This section searches 9 crystals that contain sulfur for a density of 5.332 g/cm³, within 0.090 g/cm³. Calculations are done individually with UPET, using PET-MAD-S 1.6. Known values of the mean atomic mass for all candidates are given in the following table.

| candidate | structure | mean atomic mass (u) |
|---|---|---|
| WS3 | P4/nmm | 70.0 |
| BaS2 | Cmmm | 67.2 |
| BeHgS2 | P-4m2 | 68.4 |
| Pb4SeS3 | Pm-3m | 125.5 |
| W2S3O3 | Cmm2 | 64.0 |
| CuBiS2 | Pnma | 84.2 |
| TaNbS8 | P422 | 53.0 |
| In2GeTe2S2 | Imm2 | 88.8 |
| Ag3SBr | R3 | 87.1 |

Earlier results show that densities of crystals that contain sulfur mostly rise with their mean atomic masses. The choice of candidates follows this. The search starts with WS3, which gives 4.111 g/cm³. The result falls short of the target. The next candidate has a higher mean atomic mass: Ag3SBr (87.1 u), which gives 6.353 g/cm³. A linear estimate from the last two results gives a mean atomic mass of roughly 79.3 u. The closest remaining candidate is CuBiS2 (84.2 u), with a result of 6.337 g/cm³. Search status: closed, no match. Expected mean atomic mass of the wanted crystal: 70.0 u to 84.2 u, as inferred from the completed runs and the search rule. Untried candidates in this interval: none. Closest result: CuBiS2, with 6.337 g/cm³.